### TiRu2Si (Heusler) and its density of states near the Fermi level: a scan of thickness of a film with (110) faces

Runs with r2SCAN in VASP 6.6.1 are used to determine the thickness of a film with (110) faces at which TiRu2Si (Heusler) has a density of states near the Fermi level of 0.212 states/eV per atom, within 0.020 states/eV per atom. Results can only be obtained for 6.3, 10.5, 14.7 and 18.9 Å.

The first run, at 10.5 Å, gives 0.389 states/eV per atom.
As the result is too high and the direction is not yet known, a further run is made at 14.7 Å. This gives 0.279 states/eV per atom.
The last step went the right way but not far enough, so the next run is at 18.9 Å. It gives 0.225 states/eV per atom.
This lies within the tolerance, so the search ends here.